Using SevenNet-l3i5 in SevenNet, I calculated the formation energy for one candidate at a time, to find which of 13 crystals that contain germanium reaches -2.54 eV/atom within 0.09 eV/atom. Below is the mean atomic mass of every candidate, which did not need to be calculated:

| candidate | structure | mean atomic mass (u) |
|---|---|---|
| LiTaGeO5 | C2/c | 42.6 |
| PdPt3Ge4 | Pm | 122.8 |
| TiGeO4 | Cmmm | 30.7 |
| HfRhGe | P-62m | 118.0 |
| MgZnGeO4 | Imma | 32.3 |
| Mg2TiGeO6 | R3 | 26.5 |
| MnFe2CoGe2 | P3m1 | 61.8 |
| SiGe3O8 | C2/m | 31.2 |
| ZrGeO4 | P-42_1m | 38.0 |
| TaNb3Ge4Bi2Sb2 | I4mm | 117.6 |
| Mo2GeSn | P3m1 | 95.8 |
| Hf2GePbO6 | P4/mmm | 73.3 |
| CoPdGe2 | P2_1 | 77.7 |

Among crystals that contain germanium, a higher mean atomic mass has mostly gone together with a higher formation energy in earlier results, and this guided the search.

For ZrGeO4, the first candidate, the result was -2.37 eV/atom.

As the value was too high, I moved to MgZnGeO4, whose mean atomic mass of 32.3 u is lower. It gave -1.91 eV/atom.

The value for MgZnGeO4 departed from the target rather than approaching it. The mean atomic mass therefore cannot be all that matters, but the search continued. As the value was too high, I moved to Mg2TiGeO6, whose mean atomic mass of 26.5 u is lower. It gave -2.52 eV/atom.

This is the crystal sought. The search took three runs in total.